Among 12 crystals that contain oxygen, we look for an effective electron mass of 0.411 mₑ within 0.020 mₑ, computing each candidate with PBE+D3(BJ) in GPAW. A relaxation with PBE precedes these calculations and fixes the structures. The table below lists the minimum direct gap of each candidate from earlier calculations.

| candidate | minimum direct gap (eV) |
|---|---|
| AlPO4 (P6_3mc) | 5.36 |
| ZnAl4CdO8 (F-43m) | 3.10 |
| MgZn5O6 (R3) | 1.13 |
| Mg3ZnO4 (Cmmm) | 3.24 |
| SnSiO4 (C2) | 2.90 |
| Si3GeO8 (C2/m) | 3.55 |
| SiGeN2O (Cc) | 3.64 |
| CsClO4 (F-43m) | 5.40 |
| Al2GaInO6 (Cm) | 2.02 |
| MgZn3O4 (Cm) | 1.27 |
| AlGa3O6 (R3) | 3.18 |
| NaMgBO3 (C2/c) | 3.65 |

For crystals that contain oxygen, earlier results link a larger minimum direct gap with a larger effective electron mass in most cases. The next choice relies on this.

The first candidate is NaMgBO3, and its effective electron mass comes out as 0.465 mₑ.

The result lies above the target. We move to a smaller minimum direct gap and choose Mg3ZnO4 (3.24 eV), which yields 0.299 mₑ.

A linear estimate from the last two results places the target near a minimum direct gap of 3.52 eV. We take Si3GeO8, the closest remaining candidate at 3.55 eV, and obtain 0.418 mₑ.

The value meets the target of 0.411 mₑ within the tolerance, so this crystal is the one we want.